This search looks for the biaxial strain in the (100) plane giving GaNi5P (P4/mmm) a density of 8.314 g/cm³, with a tolerance of 0.010 g/cm³. Each run is an r2SCAN+rVV10 calculation in the unnamed code. The set-up allows -1.6, -0.8, 0, +0.8 and +1.6 % only, so any answer has to come from one of these.

A first calculation at 0 % comes out at 8.386 g/cm³.

Current result too high. Physically, stretching a crystal usually lowers its density. That points towards +0.8 %, which returns 8.319 g/cm³.

This meets the target of 8.314 g/cm³ to within the tolerance, and the search ends.